**Finding the biaxial strain in the (0001) plane that gives Al2PN (R3m) a chosen mean nearest-neighbour distance**

For Al2PN (R3m) we are looking for the biaxial strain in the (0001) plane that gives a mean nearest-neighbour distance of 2.014 Å, with a tolerance of 0.002 Å. The calculations use MACE-MPA-0 in MACE 0.3.16. The settings we can run are -3, -1.5, 0, +1.5 and +3 %, and those are the only ones available to us.

The first run is at +1.5 %, and it gives 2.040 Å. The value so far is too high. We know that stretching a crystal usually moves its atoms apart, so the next setting should be on the side this points to. That is 0 %, and it gives 2.030 Å.

The linear estimate from the last two runs is about -2.4 %. We take -3 %, the nearest setting we have, which gives 2.014 Å. That is within the tolerance, and the search stops after three runs.